Target: a lattice parameter b of 11.663 Å for SiGe2 (Imm2), within 0.020 Å, to be reached by adjusting the pressure. Runs use PET-MAD-S 1.6 in UPET 0.3.1. The settings open to us are limited to 0, 2, 4 and 8 GPa.

Run one is at 0 GPa and gives 11.858 Å. Next run: 2 GPa, chosen because the value is too high and pressure usually shortens the lattice parameters. It gives 11.758 Å. Following a straight line through the last two runs, about 3.9 GPa should hit the target. At 4 GPa, the nearest setting available, the result is 11.669 Å. The search ends with this run, as the result lies within the tolerance.